### Finding the number of layers that gives TiPBr (P3m1) the wanted band gap

The task is to find out at which number of layers the band gap of TiPBr (P3m1) equals 0.467 eV, within 0.080 eV, using calculations with r2SCAN+D3(BJ) in the unnamed code. One practical point before we go on: calculations can be done only at 1, 2, 3 and 5 layers.

At 1 layer, the first calculation gives 1.593 eV. Here is what we know so far: the first run used the end of the range, and its value is too high. The remaining settings all lie on one side of it. Trying 2 layers next, we get 1.022 eV. We moved in the right direction, but not far enough yet. The next run is at 3 layers, and it gives 0.442 eV. Good, that lies within the tolerance of the target value. The search ends here.

Here are all the runs from this walkthrough, shown in the order we ran them.

```
layers  band gap (eV)
1               1.593
2               1.022
3               0.442
```